Find the strain along [0001] under uniaxial stress that brings the transverse strain of Zr3Si3N8 (R3) to 0.135 % within 0.020 %. Calculations use MACE-MPA-0+D3(BJ) in MACE. Restrict the search to -1, -0.5, +0.5 and +1 %, since these are the only settings at which runs can be carried out.

Starting at -1 %, the calculation gives 0.254 %. At present the value is too high. It is known that a crystal that is stretched in one direction usually shrinks across it, so the search moves to +0.5 %. This gives -0.119 %. A straight line through the last two runs reaches the target at about -0.52 %. The nearest available setting is -0.5 %, which gives 0.129 %. This is within the tolerance of the target, so the search ends here.